### Search among crystals that contain magnesium for a given band gap

The question is which of 13 crystals that contain magnesium has a band gap of 1.065 eV, within 0.200 eV. The band gap is calculated with LDA in FLEUR, one candidate after the other. Before these calculations, all structures had been relaxed with PBE.

The mean atomic mass is already known for each candidate:

```
candidate  structure  mean atomic mass (u)
MgCd3S4         Amm2                 61.22
Mg2TiSiO6         R3                 22.06
MgSnN2           R3m                 42.76
Mg3Zn2O5        Immm                 28.37
MgZnSe2          R3m                 61.91
MgCd2Se3      P6_3mc                 81.01
Mg2SnO4         Pbam                 33.05
MgFeO2          R-3m                 28.04
MgHf         WC type                101.40
Mg3HgS4         P3m1                 50.22
MgF2          rutile                 20.77
K2MgZnF6       Fm-3m                 28.19
Mg4As2S       P4/mmm                 39.87
```

Earlier results for crystals that contain magnesium show that those with a higher mean atomic mass mostly have a smaller band gap. This guides the choice. First candidate: Mg2TiSiO6. Result: 3.301 eV. Above the target, so we move to a higher mean atomic mass. Mg3HgS4 has 50.22 u and gives 1.074 eV. This crystal is the match. The search took two runs.